The task is to find the biaxial strain in the (0001) plane at which AlIn6Sb3As4 (R3m) has a volume per atom of 32.068 Å³, to within 0.090 Å³. The calculations use PET-OMat-S in UPET 0.3.1. Only the following settings are available for runs: -2, -1, 0, +1 and +2 %.

Starting at +2 %, we find 32.569 Å³. Because stretching a crystal usually gives it more volume, a result that is too high points toward +1 %. Running at +1 %, we obtain 32.113 Å³. This result is close enough to the target of 32.068 Å³, and we stop here after two runs.